The study seeks the biaxial strain in the (0001) plane at which Zr2Rh3Mo (R-3m) has a density of states near the Fermi level of 0.796 states/eV per atom, within 0.010 states/eV per atom. We run PBE in CP2K 2026.2 to find it. Runs are available at -3, -1.5, 0, +1.5 and +3 % and at no other setting.

A first calculation at 0 % gives 0.883 states/eV per atom. Since the value exceeds the target and one run gives no direction, we add a run at -3 %. It returns 0.800 states/eV per atom. With this the search reaches 0.796 states/eV per atom within the tolerance and stops.